## SiC (P6_3mc) and its band gap: a scan of biaxial strain in the (0001) plane

To find the biaxial strain in the (0001) plane giving SiC (P6_3mc) a band gap of 2.92 eV (tolerance 0.02 eV), a series of HSE06@PBE calculations was carried out in GPAW. The geometries come from an earlier relaxation with PBEsol. Results can only be obtained for 0, +1.5, +3 and +4.5 %.

The search begins at 0 %, which gives 3.17 eV. With the first result too high at an end of the range, only one side of the settings was left to try. Setting +1.5 % came next and yielded 3.13 eV. The last step went the right way but not far enough, so the next run is at +3 %. It gives 2.92 eV. This lies within the tolerance, so the search ends here.

For reference, the runs are summarised here in the sequence in which they were made.

| strain (%) | band gap (eV) |
|---|---|
| 0 | 3.17 |
| 1.5 | 3.13 |
| 3 | 2.92 |